**Searching films with (110) faces for a chosen electron affinity**

Question: which of 9 films with (110) faces has an electron affinity of 3.93 eV, within 0.08 eV? We calculate the electron affinity one candidate at a time, using PBEsol in GPAW 26.7.0. The band gap of every candidate is already known from earlier calculations. Here they are.

```
candidate         crystal structure                    film  band gap (eV)
Sn2SeS3(110)                   Imm2                  10.5 Å            0.7
LiCl(110)                 rock salt                  16.1 Å            5.1
Sn(110)                     diamond         9.2 Å, H-capped            0.6
ZnGeP2(110)                   I-42d                   3.8 Å            1.3
Na3Li3I2Cl4(110)               P2/m                   3.5 Å            3.8
MgZn2O3(110)                      –  9 Å, Mg at the surface            0.8
GeSe2(110)                    I-42d                   8.2 Å            1.5
SnS(110)                  rock salt                   8.1 Å            0.8
ZrO2(110)                  I4_1/amd                   7.1 Å            3.2
```

Earlier results for films with (110) faces show a trend. Those with a larger band gap mostly have a smaller electron affinity. We use this to guide the choice.

1. For SnS(110), the first candidate, we get 3.75 eV.
2. The value falls short. Sn(110) has a smaller band gap, namely 0.6 eV. We calculate it and get 3.93 eV.

This crystal meets the target of 3.93 eV within the tolerance. We stop here, after two runs.